Using PBEsol in GPAW, the biaxial strain in the (010) plane is varied until the volume per atom of In7As2P3N2 (Cm) lies within 0.02 Å³ of 22.36 Å³. Only the settings -1.5, -1, -0.5 and 0 % were available for the runs.

The first run, at −1.5 %, gives 22.23 Å³. With the value too low, the choice of the next setting follows from the fact that stretching a crystal usually gives it more volume. It is −1 %, with a result of 22.37 Å³. Here the target of 22.36 Å³ is met within the tolerance, after two runs in total. For exactly 22.36 Å³, interpolation between the runs gives about −1.036 %.